## Which of the films that contain magnesium has the electron affinity I was after

I wanted to find, among 12 films that contain magnesium, one with an electron affinity of 3.5 eV give or take 0.1 eV. Each candidate was calculated in turn with PBEsol in Quantum ESPRESSO 7.5.

The table below lists the band gap of every candidate, as known from earlier calculations.

```
candidate        crystal structure                     film  band gap (eV)
MgZnHg3Te5(100)               Imm2                    9.1 Å           0.98
MgZn2P2(11-20)               P-3m1                    9.8 Å           0.56
MgZn2O3(010)                  Imm2                    9.7 Å           1.77
MgSiN2(110)                  I-42d                    4.9 Å           2.02
Mg2P2O7(110)                  C2/m                    5.0 Å           4.62
Mg3Zn2HgO6(100)                 C2                   14.7 Å           1.18
Mg4CdO5(010)                  Immm                    4.4 Å           2.21
Li3Mg4CuN4(101)                  –  12 Å, Cu at the surface           1.17
MgZr2O5(001)                  Cmcm                    5.2 Å           3.51
Mg2Zn2Te3S(010)                 Cm                   10.6 Å           2.03
Mg3H2Cl4(100)               I4/mmm                   10.9 Å           4.11
Mg2SiSnN4(100)                 I-4                   11.8 Å           0.18
```

I chose the next candidate using a trend from earlier results: for films that contain magnesium, a larger band gap mostly means a smaller electron affinity. I began with Mg2P2O7(110). Its electron affinity comes out at 2.7 eV. That is too low. The next candidate has a smaller band gap. It is MgZr2O5(001), at 3.51 eV, and it gives 2.0 eV. That result for MgZr2O5(001) goes against the trend, so the band gap alone doesn't decide it. I continued from this point. To bring the value up, Mg3Zn2HgO6(100) is chosen for its smaller band gap (1.18 eV). Result: 4.7 eV. Linearly, the last two results point to a band gap of about 2.22 eV. The nearest remaining crystal is Mg4CdO5(010) with 2.21 eV. It comes out at 2.9 eV. The straight line through the last two points hits the target around a band gap of 1.87 eV. MgZn2O3(010) is closest among the rest, with 1.77 eV, and gives 4.4 eV. Fitting a straight line to the last two results, the target should be at a band gap of roughly 2.03 eV. The closest remaining candidate is Mg2Zn2Te3S(010) (2.03 eV), which gives 3.5 eV. This is the one, and the search ends here.